## Density of Ba2ZrSnO6 (Fm-3m) as a function of biaxial strain in the (001) plane: locating a target value

This section determines, by PET-OMat-S calculations in UPET 0.3.1, the biaxial strain in the (001) plane that brings the density of Ba2ZrSnO6 (Fm-3m) to 6.289 g/cm³ with a tolerance of 0.010 g/cm³. It should be borne in mind that the workflow permits runs at -1, 0, +1 and +2 % alone.

Starting at 0 % yields 6.465 g/cm³. The value so far is too high. Since stretching a crystal usually lowers its density, the next setting lies on the side this indicates, and +2 % gives 6.291 g/cm³. That lies within tolerance of the target of 6.289 g/cm³, and the search stops after two runs.